The aim is to find, among 11 crystals of space group I4_1/amd, one with a volume per atom of 11.509 Å³ (tolerance 0.100 Å³). Candidates are calculated one by one using PET-OMat-S+D3(BJ) in UPET 0.3.1. The candidates and their previously known mean atomic mass are listed here.

| candidate | mean atomic mass (u) |
|---|---|
| GeO2 | 35 |
| BiVO4 | 54 |
| LuPO4 | 45 |
| LaAsO4 | 46 |
| ZrO2 | 41 |
| YGaN2 | 47 |
| ZnHgF4 | 57 |
| TiO2 | 27 |
| HfO2 | 70 |
| CaZnF4 | 30 |
| Li3GaN2 | 20 |

The choice was guided by earlier results for crystals of space group I4_1/amd: where the mean atomic mass is higher, the volume per atom is mostly larger as well.

Starting with LaAsO4, the calculated volume per atom is 15.068 Å³.

To bring the value down, a candidate with a lower mean atomic mass is needed. Li3GaN2, whose mean atomic mass is 20 u, gives 10.945 Å³.

On a linear estimate the target corresponds to a mean atomic mass of about 24 u. Among those left, TiO2 lies closest with 27 u. Its result is 11.493 Å³.

The search ends with this crystal, whose result is within the tolerance.